For 16 films with (001) faces, PBE calculations in GPAW determine the electron affinity one crystal at a time until one matches 6.11 eV within 0.20 eV. Each candidate already has a mean nearest-neighbour distance from earlier calculations. The table collects these values.

| candidate | crystal structure | film | mean nearest-neighbour distance (Å) |
|---|---|---|---|
| CsGaS2(001) | C2/c | 8.3 Å | 2.58 |
| BaSrTe2(001) | – | 13 Å, Ba at the surface | 3.35 |
| Cs2KI3(001) | – | 11 Å, Cs at the surface | 3.60 |
| PbTe(001) | rock salt | 16.4 Å | 3.15 |
| AlInO3(001) | C2/m | 11.7 Å | 1.85 |
| NaMgAs(001) | P4/nmm | 21.6 Å | 2.83 |
| ZnO(001) | rock salt | 10.8 Å | 2.15 |
| CuAgF4(001) | P2_1/c | 5.7 Å | 1.90 |
| NaF(001) | rock salt | 9.4 Å | 2.34 |
| Sr2ZrHfO6(001) | P2_1/c | 5.9 Å | 2.09 |
| Ti3S2O4(001) | – | 7 Å, S at the surface | 2.02 |
| KNaTe(001) | Pnma | 14.1 Å | 3.21 |
| Hg(001) | – | 8 Å, Hg at the surface | 3.52 |
| SrO(001) | – | 13 Å, Sr at the surface | 2.54 |
| ZnAs(001) | Pbca | 11.5 Å | 2.45 |
| NiWO4(001) | P2/c | 5.0 Å | 1.81 |

In earlier results, films with (001) faces whose mean nearest-neighbour distance is larger mostly show an electron affinity that is smaller. The choice of candidates relies on this.

The first candidate is ZnAs(001), with an electron affinity of 4.10 eV.

The result falls short of the target. We pick NiWO4(001), with a smaller mean nearest-neighbour distance of 1.81 Å, and obtain 6.24 eV.

The result falls within the tolerance of the target, so this crystal is the one sought, found after two runs.